The question was at which share of Ga replaced by Al the mean nearest-neighbour distance of Sc3Ga2N5 (I4/mmm) reaches 2.1385 Å, to within 0.0030 Å. I've tried to answer it with PBE calculations in the unnamed code. I should mention that I'm limited to 0, 25, 50, 75 and 100 %, and runs at any other setting aren't possible.

I started at 75 %, which gave 2.1287 Å. That is below the target. To see which way the value moves, a second run was needed, and at 100 % it gave 2.1222 Å. Moving that way made matters worse, so the next run was on the other side, at 25 %, and it came out at 2.1583 Å. With the target somewhere between the values at 25 % and 75 %, the obvious next step was a run at 50 %. It came out at 2.1364 Å. That falls within the tolerance, so no further runs were needed.